Which of 12 crystals that contain molybdenum has a c-axis phonon-limited resistivity at 300 K of 28.57 μΩ cm, within 3.00 μΩ cm? We calculated the c-axis phonon-limited resistivity at 300 K with PBEsol in the unnamed code, one candidate at a time. The following table gives the Drude plasma energy of the candidates, taken from earlier calculations.

```
candidate,structure,Drude plasma energy (eV)
W2Mo,I4/mmm,7.885
Ta3MoN2,P3m1,5.314
ZrNbMoC2,R3m,3.861
VMoC,I-4m2,3.716
Mo2P3,P-6m2,2.907
TiMo5,P4/mmm,6.652
VMoC,P3m1,5.144
Nb2Mo,P-3m1,8.185
Zr3Mo2,R-3m,4.248
WMoB,P3m1,5.477
TaNb2MoC2,P3m1,3.965
TaW2Mo,P4/mmm,6.997
```

Among crystals that contain molybdenum, a higher Drude plasma energy has mostly been found together with a lower c-axis phonon-limited resistivity at 300 K in earlier results, and the selection of candidates was guided accordingly. We began with TiMo5, for which the c-axis phonon-limited resistivity at 300 K is 6.97 μΩ cm. To raise the result, we selected a crystal with a lower Drude plasma energy: WMoB, at 5.477 eV. Its calculation yields 8.82 μΩ cm. Since the result is too low, Zr3Mo2, whose Drude plasma energy is lower at 4.248 eV, was calculated next, giving 30.58 μΩ cm. This agrees with the target of 28.57 μΩ cm within the tolerance, so this crystal is the one sought, identified after three runs.